Goal: find the pressure at which the density of BeS (zinc blende) reaches 2.577 g/cm³, within 0.010 g/cm³. Calculated with revPBE in Quantum ESPRESSO. Settings are limited to 0, 3, 6, 9 and 12 GPa. Other values cannot be run.

Run 1, at 0 GPa, gives 2.305 g/cm³. The result is too low. From physics, pressure raises the density. So the search goes to 3 GPa. It gives 2.379 g/cm³.

By a straight line through the last two points, the target lies at about 11.0 GPa. The run at 12 GPa, the closest setting available, gives 2.574 g/cm³. The result is within the tolerance. The search is finished after three runs.